This entry searches 11 crystals that contain oxygen for a band gap of 1.677 eV. A deviation of 0.100 eV is accepted. Each candidate is calculated in turn with RPBE in SIESTA. These calculations start from structures relaxed with LDA. The table gives the known mean atomic mass for every candidate.

```
candidate        mean atomic mass (u)
ScAlGaInO6 (R3)                 35.25
BaCaSn2O6 (Pm)                  51.08
BaCaZr2O6 (Pm)                  45.59
BaCaTi2O6 (Pm)                  36.91
TiSi2O6 (C222)                  22.23
AlGaO3 (C2/m)                   28.94
BaCaHf2O6 (Pm)                  63.04
AlIn3O6 (R3)                    46.74
HfSi2O6 (C222)                  36.74
Si2GeO6 (C222)                  24.98
VIrO4 (Cmmm)                    51.19
```

The choice of candidate follows a rule for crystals that contain oxygen. In earlier results, a higher mean atomic mass mostly came with a smaller band gap.

First, TiSi2O6 is calculated. It gives 4.329 eV. The target is lower. Hence AlIn3O6 is tried, whose mean atomic mass is higher at 46.74 u. Its value is 2.054 eV. The last two results, joined by a straight line, suggest a mean atomic mass of about 50.80 u. Among those left, BaCaSn2O6 (51.08 u) is closest, and it gives 1.300 eV. No match was found. For the wanted crystal, the mean atomic mass should lie between 46.74 u and 51.08 u. This follows from the results so far and from the rule that guided the search. No candidate left untried falls between these values. The result nearest to this range was that of AlIn3O6, at 2.054 eV.